We search 16 crystals that contain oxygen for a Debye temperature of 557.66 K, within 20.00 K. Candidates are calculated one by one with r2SCAN in VASP 6.6.1.

We already have the mean atomic mass for all candidates. The table lists it.

```
candidate	mean atomic mass (u)
TiO2 (C2/m)	26.6
GaPO4 (I-4)	27.4
SeO3 (R-3c)	31.7
SnO2 (Pbcn)	50.2
SiO2 (rutile)	20.0
SnSO (Imma)	55.6
LuCuO3 (cubic perovskite)	57.3
Ba2TaAlO6 (P4/mmm)	57.9
SrWO3 (cubic perovskite)	63.9
Sc2O3 (Pnma)	27.6
ZrO2 (P4_2/nmc)	41.1
VGaO4 (Cmcm)	30.8
NbCuO3 (C2/m)	40.9
Rb2O (antifluorite)	62.3
Ba2AlOsO6 (Fm-3m)	58.8
RbBiO3 (cubic perovskite)	68.5
```

For crystals that contain oxygen, earlier results show that a higher mean atomic mass mostly goes with a lower Debye temperature. This guides the choice.

1. Starting with SnSO, we obtain 360.96 K.
2. That is too low. So we take a crystal with a lower mean atomic mass: ZrO2, at 41.1 u. It gives 523.21 K.
3. With a straight line through the last two results, we expect the target near a mean atomic mass of 38.0 u. We take NbCuO3 (40.9 u) and get 324.20 K.
4. NbCuO3 breaks the rule, since its result moved away from the target. The mean atomic mass alone does not decide. We continue. Since the value is too low, the next candidate has a lower mean atomic mass. That is TiO2, with 26.6 u. Its result is 627.44 K.
5. A linear estimate from the last two points gives a mean atomic mass of about 29.9 u. Of those left, VGaO4 comes nearest, with 30.8 u. It gives 552.80 K.

So this crystal is the one. The search took five runs.